## Selecting among crystals that contain niobium by maximum zone-centre phonon frequency without LO shift

The task is to find which of 14 crystals that contain niobium has a maximum zone-centre phonon frequency without LO shift of 163.0 cm⁻¹, within 20.0 cm⁻¹. The maximum zone-centre phonon frequency without LO shift is calculated for one candidate at a time with r2SCAN in the unnamed code. Earlier calculations give the mean nearest-neighbour distance of each candidate, listed below.

```
candidate,structure,mean nearest-neighbour distance (Å)
Nb3Al2W3,R32,2.61
K2TaNbO6,P4/mmm,2.16
NbPt2,I4/mmm,2.75
NbCu2Ir,P4/mmm,2.62
NbV,CsCl type,2.73
NbC,rock salt,2.24
TiNbC2,P-3m1,2.24
TiTaNb2C4,P2/m,2.21
HfNbO4,Cmmm,2.05
TaNb2Ru3,P4/mmm,2.71
ZrNb2RuN4,P-6m2,2.20
Nb2CuRu,P4/mmm,2.72
Nb2C,CdI2 type,2.20
SrNbO3,cubic perovskite,2.19
```

In crystals that contain niobium, the maximum zone-centre phonon frequency without LO shift is mostly lower when the mean nearest-neighbour distance is larger, as earlier results show. The search uses this trend to pick candidates.

First calculated is TiNbC2. Its maximum zone-centre phonon frequency without LO shift comes out as 661.6 cm⁻¹. To lower the result, the search moves to a larger mean nearest-neighbour distance, choosing NbPt2 (2.75 Å). Its result is 170.9 cm⁻¹. With this value inside the tolerance, the crystal is the one sought, and the workflow finishes after two runs.